The search covers 8 crystals of space group I4/mmm that contain antimony, with a target Young's modulus of 21 GPa and a tolerance of 2 GPa. The Young's modulus of one candidate at a time is calculated with PBEsol in VASP 6.6.1.

Earlier calculations give the following values of volume per atom for the candidates.

\begin{tabular}{lr}
\hline
candidate & volume per atom (Å³) \\
\hline
Na3Sb & 25.705 \\
Ca4Sb2O & 24.913 \\
K2SrSb2O7 & 14.284 \\
Ba4Sb2O & 35.655 \\
Ca2Sb & 30.617 \\
Mg2Sb & 23.171 \\
Cs5Sr2Sb3 & 46.759 \\
Ba2Sb & 40.937 \\
\hline
\end{tabular}

Among crystals of space group I4/mmm that contain antimony, those with a larger volume per atom have mostly had a lower Young's modulus in earlier results, and the search uses this as a guide.

The calculation for Ca2Sb, chosen first, gives a Young's modulus of 67 GPa.

Since the value exceeds the target, a crystal with a larger volume per atom is chosen next. This is Ba2Sb, at 40.937 Å³, which gives 40 GPa.

Too high. Moving to a larger volume per atom, the next candidate is Cs5Sr2Sb3 (46.759 Å³), with a result of 22 GPa.

This matches the target within the tolerance, so this crystal is the one sought.